This memo reports a search for the biaxial strain in the (001) plane at which GeO2 (rutile) has a minimum direct gap of 1.698 eV, to within 0.010 eV. All runs use PBEsol in Quantum ESPRESSO 7.5. Only the following settings can be checked: -1.2, 0, +1.2 and +2.4 %.

Run 1 was made at 0 % and gave 1.574 eV.

Too low. With only one point the direction is unclear, so +2.4 % was tried next, giving 1.402 eV.

From the last two points, a linear estimate places the target at about −1.7 %. The run at −1.2 %, the closest setting, returns 1.694 eV.

The result meets the target (1.698 eV) within tolerance. Search complete.